The goal is a band gap of 1.469 eV, with a tolerance of 0.050 eV, among 10 crystals that contain zinc. We work through them one by one with PBE+D3(BJ) calculations in GPAW 26.7.0. One thing to keep in mind: the structures were relaxed beforehand with a different method, PBEsol. Here's the mean atomic mass of each candidate, known before we start.

\begin{tabular}{lr}
\hline
candidate & mean atomic mass (u) \\
\hline
ZnCd7Se8 (P3m1) & 92.8 \\
ZnSnO3 (C2/m) & 46.4 \\
SrZn2SbAs (P3m1) & 83.0 \\
Zn3Se2S (P3m1) & 64.4 \\
Zn2InAgSe4 (I-42m) & 83.7 \\
ZnCd7S8 (P3m1) & 69.3 \\
ZnCd7Te8 (P3m1) & 117.1 \\
Mg2Zn3CdTe6 (P3m1) & 93.6 \\
Zn2SiGeN4 (P2\_1) & 35.9 \\
Mg2Zn3O5 (Cm) & 32.5 \\
\hline
\end{tabular}

Earlier results for crystals that contain zinc show that those with a higher mean atomic mass mostly have a smaller band gap. That gives us a way to choose the next candidate.

First we calculate Zn2InAgSe4. The result is 0.504 eV. We're under the target, so the next candidate should have a lower mean atomic mass. ZnSnO3 has 46.4 u, and it comes out at 1.759 eV. A linear estimate from the last two results points to a mean atomic mass of roughly 55.0 u. So we take Zn3Se2S, whose mean atomic mass is 64.4 u, and get 1.447 eV. Since the result is within the tolerance of the target value, this is the crystal we wanted.